**Locating a desired effective electron mass among crystals of four elements**

Which of 9 crystals of four elements comes to an effective electron mass of 0.067 mₑ, within 0.009 mₑ? Calculations with r2SCAN in the unnamed code, made one candidate at a time, answer this. I list below the minimum direct gap of the candidates, as known from earlier calculations.

```
candidate,structure,minimum direct gap (eV)
YAl3Ga2N6,Cm,3.2
Li2TaNbO6,R-3,3.5
Ca2CdHgS4,P3m1,1.2
Zn2CdTe2S,Cm,1.2
AlGa2In2P5,R3m,1.3
GaInAsP,Pmm2,0.7
YSc3Al2N6,C2,1.8
ScTaPb2O6,Fm-3m,3.1
MgZnCd4Te6,Cm,1.4
```

In earlier results for crystals of four elements, those with a larger minimum direct gap mostly had a larger effective electron mass. I relied on this when choosing the next candidate.

1. I began with AlGa2In2P5, which gave 0.129 mₑ.
2. As the result was above the target, the next candidate needed a smaller minimum direct gap. GaInAsP, with 0.7 eV, gave 0.062 mₑ.

The calculation for GaInAsP gave 0.062 mₑ, which meets the target of 0.067 mₑ.